The question addressed here is which of 13 crystals of two elements reaches a transverse speed of sound of 1.989 km/s, allowing a deviation of 0.100 km/s. Candidates were calculated singly with rev-vdW-DF2 in CP2K.

The mean atomic mass is available for all candidates and is tabulated here.

```
candidate    structure  mean atomic mass (u)
GeSn       zinc blende                    96
TaW               Cmmm                   182
LuZn         CsCl type                   120
NaH          rock salt                    12
ZrZn         CsCl type                    78
KF           rock salt                    29
NaF          rock salt                    21
PbS          rock salt                   120
Pd3Sn       Cu3Au type                   109
NbN          NiAs type                    53
Au3N         ReO3 type                   151
PdPb         NiAs type                   157
WC            wurtzite                    98
```

In earlier results for crystals of two elements, crystals with a higher mean atomic mass have mostly shown a lower transverse speed of sound. This observation is used to choose among the candidates.

A first calculation on Pd3Sn yields 2.256 km/s.

As the result exceeds the target, the search moves to a higher mean atomic mass. The next candidate, PbS (120 u), yields 2.045 km/s.

This crystal meets the target within the tolerance and is the one sought.